## Finding the biaxial strain in the (010) plane that gives V2ZnO6 (C2) the wanted density

For V2ZnO6 (C2), the aim was to find the biaxial strain in the (010) plane at which the density reaches 3.39 g/cm³, to within 0.01 g/cm³. The calculations were made with PBE in VASP 6.6.1. Runs are possible only at the following settings: -1.5, -0.75, 0, +0.75 and +1.5 %.

A first run at −0.75 % gave a value of 3.43 g/cm³. With the result too high, I relied on the fact that stretching a crystal usually lowers its density. That points towards +0.75 %, which gave 3.35 g/cm³. A linear estimate based on the last two runs gives about 0.00 %, so I took the nearest available setting, 0 %. It gave 3.39 g/cm³. With this result the target is met within the tolerance, after three runs.